MnCoPd2 (Pmmm): volume per atom as controlled by strain along [001] under uniaxial stress

Using MACE-MPA-0 in MACE, the strain along [001] under uniaxial stress was adjusted from run to run to bring the volume per atom of MnCoPd2 (Pmmm) to 14.337 Å³, within 0.005 Å³. The available settings are limited to -0.5, 0, +0.5 and +1 %.

The search begins at 0 %, which yields 14.268 Å³. The value so far is too low. Since stretching a crystal usually gives it more volume, the next run used +0.5 %, which gave 14.302 Å³. On a straight-line estimate the target falls at about +1.01 %, so the next run is at the nearest setting, +1 %. It gives 14.336 Å³. The setting +1 % gives 14.336 Å³, which is close enough to 14.337 Å³. This concludes the search, after three runs.